Which strain along [001] under uniaxial stress brings the minimum direct gap of Si11Sn (Cm) to 0.406 eV within 0.006 eV? Runs with PBE in GPAW 26.7.0 answer this. We can only run the calculations at -2.25, -1.5, -0.75 and 0 %.

The first run, at 0 %, gives 0.357 eV. The first run used an end setting and gave a value that was too low. Only settings on one side remain. The next is -1.5 %, which gives 0.451 eV.

A straight line through the last two points gives about -0.78 %. The nearest available setting is -0.75 %. It yields 0.407 eV. The result meets the tolerance. We stop here.